# Picking a candidate from crystals of three elements by minimum optical phonon frequency

This memo tracks a search through 8 crystals of three elements for a minimum optical phonon frequency of 23.87 cm⁻¹, within 5.00 cm⁻¹. Each candidate is run separately with PBEsol in VASP. The volume per atom for each candidate is already known from earlier calculations:

| candidate | volume per atom (Å³) |
|---|---|
| LaB2C2 (P4/mbm) | 11.329 |
| Zr3GeO8 (P-43m) | 10.727 |
| K2WCl6 (Fm-3m) | 25.212 |
| Cs2PdI6 (Fm-3m) | 38.828 |
| K2NaCl3 (P-3m1) | 27.422 |
| Rb2SiF6 (Fm-3m) | 16.461 |
| TiAlAu2 (Heusler) | 16.187 |
| Al2MoO6 (P-31m) | 9.310 |

Earlier work on crystals of three elements gives a useful rule of thumb: larger volume per atom, mostly lower minimum optical phonon frequency. That is what steers the next pick.

1. First up is LaB2C2, with a minimum optical phonon frequency of 123.49 cm⁻¹.
2. The result is above target, so a larger volume per atom is called for. K2WCl6 has 25.212 Å³ and comes out at 27.23 cm⁻¹.

This crystal fits the requirement, which wraps up the search after two runs.